Target: a band gap of 1.36 eV, within 0.03 eV, among 12 crystals that contain selenium. Each candidate is calculated separately with PBE+D3(BJ) in PySCF 2.15.1. The candidates, with their mean atomic mass, which is known already:

```
candidate          mean atomic mass (u)
In4SeS3 (P3m1)                     79.3
Bi2Sb2Se3S3 (Cm)                   99.5
Sb2Te2Se (R-3m)                   115.5
HgPbTeSe (P6_3mc)                 153.6
SnSeS (C2/m)                       76.6
Sn4Se3S5 (P3m1)                    72.7
SeS2 (C2)                          47.7
Ga4In4Se7S (P3m1)                  82.7
Bi2Sb2Te3Se3 (Cm)                 128.1
InBiTeSe2 (R3m)                   121.9
In6Te3Se2S (Cm)                   105.1
Sb2Te2Se (R3m)                    115.5
```

The choice leans on earlier results for crystals that contain selenium, where a higher mean atomic mass has mostly meant a smaller band gap.

First candidate: In6Te3Se2S. Its band gap comes out at 0.00 eV. The result is below the target, so the next candidate should have a lower mean atomic mass. Sn4Se3S5 has 72.7 u and comes out at 0.81 eV. A linear estimate from the two most recent results suggests a mean atomic mass of approximately 50.7 u. The nearest remaining candidate is SeS2, with 47.7 u, which yields 1.34 eV. This result fits, so this crystal is the answer and the search ends.